At what biaxial strain in the (110) plane does the mean nearest-neighbour distance of CaO (rock salt) reach 2.3569 Å, to within 0.0040 Å? We answer this with calculations using rVV10 in the unnamed plane-wave code. Calculations can only be run at the following settings: -3.6, -2.4, -1.2 and 0 %.

The first calculation is made at −3.6 % and gives 2.3262 Å. At this stage the value is too low. We know that stretching a crystal usually moves its atoms apart, so we move to −2.4 % and obtain 2.3552 Å. The target of 2.3569 Å is met within the tolerance, and the search ends here.